For ZrTi3O8 (Cm), the strain normal to the plane depends on the biaxial strain in the (010) plane. Runs with PBEsol in VASP 6.6.1 find the biaxial strain in the (010) plane that gives −1.174 %, within 0.200 %. The available settings are -3, -1.5, +1.5 and +3 %. No other setting can be run.

First run at −3 %. Result: 2.455 %. Result so far: too high. From physics, a crystal that is stretched in a plane usually gets thinner across it. The search therefore continues with +1.5 %, which gives −1.220 %. This matches −1.174 % within the tolerance. The search stops after two runs.